The task is to find the share of Pb replaced by Ca at which PbI2 (CdI2 type) has a density of 4.1 g/cm³, to within 0.1 g/cm³. I use r2SCAN+rVV10 in the unnamed code for the runs. In this workflow I am limited to the settings 0, 25, 50, 75 and 100 %.

The first run, at 0 %, gives 6.0 g/cm³.

Because the first run, at the end of the range, gave a value that was too high, I could only move in one direction. I chose 25 % and obtained 5.5 g/cm³.

The straight line through the last two results crosses the target at about 95 %. At the nearest setting, 100 %, I get 4.0 g/cm³.

The value is within the tolerance, which completes the search in three runs.